Which of 14 crystals that contain iron has a longitudinal speed of sound of 6.95 km/s, within 0.09 km/s? The longitudinal speed of sound is calculated with MACE-MPA-0 in MACE, one candidate at a time. The table below gives the known mean atomic mass of each candidate.

| candidate | structure | mean atomic mass (u) |
|---|---|---|
| Fe6Ni2AsP3 | Pm | 51.69 |
| Ta2FeRu | P4/mmm | 129.70 |
| Mn2Fe2CoNiPt2 | Pm | 91.17 |
| Mn2FeCu4Pt | Pmm2 | 76.87 |
| Fe2NiPt | P2/m | 91.37 |
| FeRh | CsCl type | 79.38 |
| Fe5CoNi2B8 | Pm | 33.88 |
| Fe4CoNi4Pt | Pm | 71.22 |
| Fe2Co3Pt2 | I4/mmm | 96.95 |
| La2AlFeO6 | P4/mmm | 45.66 |
| MnFeNi6 | Fm-3m | 57.87 |
| MnFeNiPt | Pmmm | 91.14 |
| FeCo2Ni4Cu | Pmm2 | 59.00 |
| MnFe2Ni6Pt3 | Pmm2 | 92.00 |

Earlier results for crystals that contain iron show that those with a higher mean atomic mass mostly have a lower longitudinal speed of sound. This guides the choice of candidate.

The search begins with MnFeNi6, which gives a longitudinal speed of sound of 6.40 km/s. Too low. The next candidate should have a lower mean atomic mass. La2AlFeO6, at 45.66 u, gives 6.97 km/s. La2AlFeO6 meets the target with 6.97 km/s. This took two runs.